For TaVC2 (P-6), we look for the share of V replaced by Cr that gives a density of states near the Fermi level of 0.563 states/eV per atom, to within 0.005 states/eV per atom. Each run is a revPBE calculation in SIESTA 5.4.2. We can carry out runs at 0, 33.3, 66.7 and 100 % and at no other settings.

Starting at 33.3 %, we find 0.530 states/eV per atom. We are below the target, and one run cannot show the way. A second run, at 100 %, gives 0.460 states/eV per atom. A straight line through the last two runs reaches the target at about 2 %. The nearest setting available is 0 %, which gives 0.565 states/eV per atom. That is close enough to the target of 0.563 states/eV per atom, so we stop.